For Ba2ZrTiO6 (Amm2), the aim is a minimum direct gap of 3.006 eV within 0.008 eV, reached by varying the biaxial strain in the (001) plane. The runs use PBE in CP2K. Runs can be carried out at 0, +1, +2 and +3 %, and at no other setting.

The search begins at 0 %, where the result is 3.164 eV. The value from the first run, made at the end of the available range, is too high. The search accordingly moves to the settings that remain on one side, beginning with +1 %, which gives 3.103 eV. By a linear estimate through the last two points, the target lies at about +2.6 %. The next run therefore uses +3 % and gives 3.008 eV. This is within the tolerance, and the search ends after three runs.